The lattice parameter a of ScInN2 (R-3m) is to be brought to 3.239 Å, within 0.002 Å, by adjusting the pressure. Each run is a rev-vdW-DF2 calculation in VASP 6.6.1. Calculations are available at the following settings only: 0, 2, 4 and 6 GPa.

The initial run is made at 2 GPa and gives 3.258 Å. The search has so far produced a value that is too high. Because pressure usually shortens the lattice parameters, it proceeds to 4 GPa, where the result is 3.248 Å. A straight line through the last two runs reaches the target at about 5.8 GPa. The nearest available setting, 6 GPa, gives 3.238 Å. That result lies within the tolerance, and the search is complete.